Using PBE in VASP 6.6.1, the share of Mo replaced by W is varied until the lattice parameter c of MoN (WC type) lies within 0.0001 Å of 2.8518 Å. Only the settings 0, 5.56, 12.5 and 25 % were available for the runs.

The search begins at 12.5 %, with a result of 2.8599 Å. A second run at 5.56 % is needed, because the value is too high and one point alone does not show the direction. It gives 2.8521 Å. That step was in the right direction yet too small. Going further, to 0 %, gives 2.8518 Å. That result lies close enough to 2.8518 Å, so no further run is needed.

The complete set of runs, in the order in which they were made, is given in the table below.

| share replaced (%) | c (Å) |
|---|---|
| 12.5 | 2.8599 |
| 5.56 | 2.8521 |
| 0 | 2.8518 |